**Searching sheets that contain bismuth for a chosen ionisation energy**

We search 10 sheets that contain bismuth for an ionisation energy of 7.223 eV, within 0.080 eV, calculating one candidate at a time with PBE0@PBE in GPAW. All structures here are relaxed beforehand with PBE+D3(BJ). Previous calculations supply the band gap for all candidates, which the table shows.

<table>
<tr><th>candidate</th><th>form</th><th>band gap (eV)</th></tr>
<tr><td>BiI3</td><td>2 layers</td><td>3.8</td></tr>
<tr><td>Bi2Se3</td><td>2 layers</td><td>1.4</td></tr>
<tr><td>Bi4Te2Se3S</td><td>single layer</td><td>1.9</td></tr>
<tr><td>Bi2Te3</td><td>3 layers</td><td>1.2</td></tr>
<tr><td>BiSbI6</td><td>2 layers</td><td>3.4</td></tr>
<tr><td>LiBiCl4</td><td>single layer</td><td>4.6</td></tr>
<tr><td>Bi2Te2Se</td><td>3 layers</td><td>1.0</td></tr>
<tr><td>Bi3SbTe6</td><td>2 layers</td><td>1.3</td></tr>
<tr><td>BiSbTeSe2</td><td>turned 180°, Se over Sb</td><td>1.5</td></tr>
<tr><td>Bi2Te2S</td><td>single layer</td><td>2.1</td></tr>
</table>

Earlier results for sheets that contain bismuth show that those with a larger band gap mostly have a higher ionisation energy. We use this to guide the choice.

Our first choice, Bi4Te2Se3S, yields 6.182 eV.

The result falls short, so we pick BiI3, whose band gap is larger at 3.8 eV. We obtain 7.263 eV.

That value matches the target, 7.223 eV, and the search ends after two runs.